# Search over share of Zn replaced by Cd for the target formation energy of MgZn3O4 (Pm)

This search looks for the share of Zn replaced by Cd at which the formation energy of MgZn3O4 (Pm) comes to -1.567 eV/atom, within 0.020 eV/atom, using r2SCAN in GPAW. The available runs cover 0, 33.3, 66.7 and 100 % and no other settings.

We start at 33.3 % and obtain -1.795 eV/atom. This is too low, and one run does not show which way to move, so the second run goes to 66.7 %. It gives -1.692 eV/atom. Continuing in the same direction, we run at 100 %, which returns -1.566 eV/atom. The target of -1.567 eV/atom is met within the tolerance, so no further run is needed. Between the runs, exactly -1.567 eV/atom corresponds to about 99.7 % by interpolation.